I wanted one of 9 crystals that contain gadolinium with a volume per atom of 23.57 Å³, within 0.50 Å³. The candidates were calculated one by one with PBE+U in VASP 6.6.1.

Here are the candidates with their known mean atomic mass:

| candidate | structure | mean atomic mass (u) |
|---|---|---|
| Gd3ZnGe2 | Pnma | 113.73 |
| Gd2Er3Sn2P | Amm2 | 135.58 |
| Gd2Mo4Si3C3 | Cmcm | 68.22 |
| Pm4GdAl15 | R-3m | 57.10 |
| SrGd2Si2Se8 | Cc | 83.85 |
| NdGd2Ga10Rh | Pmmm | 89.92 |
| GdMnSb3 | Pbcm | 115.49 |
| GdDyNi2B8 | I4/mmm | 43.63 |
| Gd6Ti2B5 | R-3m | 84.10 |

What helps here is that, in earlier results for crystals that contain gadolinium, a higher mean atomic mass has mostly come with a larger volume per atom. So the mean atomic mass can guide which one to check. The first candidate is GdMnSb3, and its volume per atom comes out at 24.25 Å³. Too high. Moving to a lower mean atomic mass, the next candidate is Gd3ZnGe2 (113.73 u), which gives 24.19 Å³. That's too high, so next is a crystal with a lower mean atomic mass: NdGd2Ga10Rh, at 89.92 u. It gives 20.26 Å³. After three runs, I have to report that the search came up empty. The results and the search rule both point to a mean atomic mass somewhere between 89.92 u and 113.73 u, and there's no untried candidate in that interval. Gd3ZnGe2's value of 24.19 Å³ was the nearest we got.